This page records a search for the biaxial strain in the (0001) plane at which the density of Te (P3_121) comes to 5.837 g/cm³, with a tolerance of 0.007 g/cm³. All runs use PET-MAD-S 1.6 in UPET. Only the settings -1, -0.5, 0, +0.5 and +1 % are available for runs.

We start at +0.5 %, which gives 5.767 g/cm³.

The value so far is too low. Since stretching a crystal usually lowers its density, the next run moves to 0 %, which gives 5.803 g/cm³.

Drawing a straight line through the last two results puts the target at roughly -0.47 %. We therefore run at -0.5 %, the closest setting available, and get 5.838 g/cm³.

This meets the target of 5.837 g/cm³ within the tolerance, so no further runs are needed.